To find the pressure at which the lattice parameter a of Al2Ga3BN6 (Cm) comes to 11.164 Å (within 0.005 Å), I ran PBEsol calculations in VASP. The available runs are at 0, 2, 4 and 6 GPa, and computing at any other setting was not possible.

A first run at 0 GPa yields 11.227 Å.

The value so far is too high. Since pressure usually shortens the lattice parameters, the next setting to try is 4 GPa, which gave 11.163 Å. That is within tolerance of the target, so the search stops here.